**Adjusting the pressure to obtain a given minimum direct gap in MgZnGeSnO6 (R3)**

To find the pressure for which the minimum direct gap of MgZnGeSnO6 (R3) is 2.81 eV (within 0.01 eV), I ran a series of RPBE calculations in SIESTA 5.4.2. Prior to these calculations, the crystal structures were relaxed with PBEsol. Only 0, 2, 4 and 6 GPa can be used as settings.

A first run at 0 GPa results in 2.74 eV. The value from the first run, taken at an end of the range, was too low. The settings left to try all lie on the same side of it. Of these, 2 GPa is next, with a result of 2.81 eV. That is close enough to the target of 2.81 eV, and no further runs were needed.